### Which of the crystals that contain cobalt has the wanted mean nearest-neighbour distance

We search 9 crystals that contain cobalt for one with a mean nearest-neighbour distance of 2.52 Å. A deviation of up to 0.01 Å is accepted. Each candidate is calculated in turn with LDA in VASP 6.6.1.

The mean atomic mass of all candidates is already available. It is listed below.

```
candidate              mean atomic mass (u)
Co2NiSi6 (P-3m1)                       38.3
CoIrSiGe (Pmn2_1)                      88.0
CoNiSi (half-Heusler)                  48.6
ZrHfCo4Ge4 (Cmmm)                      79.6
SrHfGa10Co2 (Pmmm)                     77.2
CoNi3Cu2Sn6 (P-3m1)                    89.5
CoSnPb (Ima2)                         128.3
AlCo (CsCl type)                       43.0
TiCo2Sn (Heusler)                      71.1
```

Earlier results for crystals that contain cobalt show a pattern. Those with a higher mean atomic mass mostly have a larger mean nearest-neighbour distance. This guides our choice among them.

The first crystal tried is ZrHfCo4Ge4. The result is 2.39 Å.

This result is too low. A crystal with a higher mean atomic mass is tried next. That is CoNi3Cu2Sn6, with a mean atomic mass of 89.5 u. It gives 2.52 Å.

This value is close enough to 2.52 Å. The search is complete after two runs.